### Screening of crystals that contain gallium for a chosen value of the effective hole mass

This search targets an effective hole mass of 1.347 mₑ (within 0.070 mₑ) among 12 crystals that contain gallium. I calculate candidates one by one with PBEsol in FLEUR. Earlier calculations give the minimum direct gap for each candidate, as summarised below.

| candidate | minimum direct gap (eV) |
|---|---|
| Ga2O3 (R-3c) | 2.9 |
| GaInO3 (P6_3/mmc) | 1.7 |
| ScGaO3 (P3m1) | 2.7 |
| NbGaO4 (Cmmm) | 1.6 |
| ScGaN2 (R-3m) | 2.8 |
| Sc3GaN4 (C2/m) | 1.2 |
| Li3Al2GaO6 (C2/m) | 5.4 |
| AlGaAsP (P3m1) | 1.2 |
| ScGaO3 (R3m) | 2.1 |
| GaAlAs2 (P-4m2) | 1.0 |
| Ga2In2AsP3 (Pm) | 0.6 |
| ScAl2GaN4 (P-42m) | 3.3 |

Since earlier results for crystals that contain gallium mostly pair a larger minimum direct gap with a larger effective hole mass, I use the minimum direct gap to pick which candidate to try. For the first candidate, Ga2In2AsP3, the calculation gives 0.141 mₑ. Since the value is too low, the next candidate should have a larger minimum direct gap. I take ScGaO3 (P3m1) (2.7 eV), which yields 1.065 mₑ. Drawing a straight line through the two most recent results, I place the target at a minimum direct gap of about 3.3 eV. Among those left, ScAl2GaN4 (3.3 eV) lies nearest and gives 2.523 mₑ. A straight line through the last two results puts the target at a minimum direct gap of about 2.8 eV. Of the remaining candidates, ScGaN2 (2.8 eV) comes closest and gives 0.648 mₑ. Following a straight line through the last two results, the target should lie near a minimum direct gap of 3.0 eV. The closest remaining candidate, Ga2O3 at 2.9 eV, gives 1.380 mₑ. I therefore take this crystal as the one I was looking for, since its result meets the target within the tolerance. In total I made five runs.